Among 10 crystals that contain barium, one with a formation energy of -0.815 eV/atom, within 0.080 eV/atom, is sought. The formation energy is calculated for one candidate after another with PBEsol in VASP 6.6.1. Earlier calculations give the following values of the volume per atom for the candidates.

| candidate | structure | volume per atom (Å³) |
|---|---|---|
| Ba3GeSe4 | Pm-3m | 32.9 |
| Ba3Nb2O8 | R-3m | 17.2 |
| Ba3SrCl8 | Pm-3m | 30.5 |
| BaHgF4 | R-3m | 16.9 |
| Ba3SrTaNbSe9 | P3m1 | 30.5 |
| Ba3Sr2Ta2Nb2O15 | P3m1 | 13.8 |
| BaAl2SnO6 | I-42m | 11.0 |
| BaPCl | Cc | 29.5 |
| BaSr3Cl8 | Pm-3m | 28.5 |
| Ba2Sr2BiSb | Imm2 | 40.0 |

Earlier results for crystals that contain barium show that a larger volume per atom mostly goes with a higher formation energy. This is used to guide the choice.

For BaPCl, taken first, the formation energy is found to be -1.054 eV/atom.

This is too low, so a crystal with a larger volume per atom is taken next: Ba3GeSe4, with 32.9 Å³. It gives -1.431 eV/atom.

With Ba3GeSe4, the search moves away from the target despite the rule of thumb, indicating that the volume per atom is not all that counts. Further candidates are considered. As the value is too low, Ba2Sr2BiSb is calculated next, its volume per atom being larger at 40.0 Å³. The result is -0.819 eV/atom.

The target is met by this crystal, so no further candidates are examined.